We look for the share of Ni replaced by Pd that brings the net spin moment per atom of LaNi5 (P6/mmm) to 0.292 μB (tolerance 0.001 μB), using SCAN in VASP. The geometries are those relaxed beforehand with r2SCAN. Runs are possible only at 0, 20, 60 and 80 %.

The first try uses 80 % and yields 0.202 μB.

The first run sits at an end of the available range, and its value is too low. This leaves settings on one side only. The next run uses 20 % and gives 0.290 μB.

The last step helped but did not go far enough. We push on to 0 %, which gives 0.292 μB.

The result is close enough to the target of 0.292 μB. The search stops here.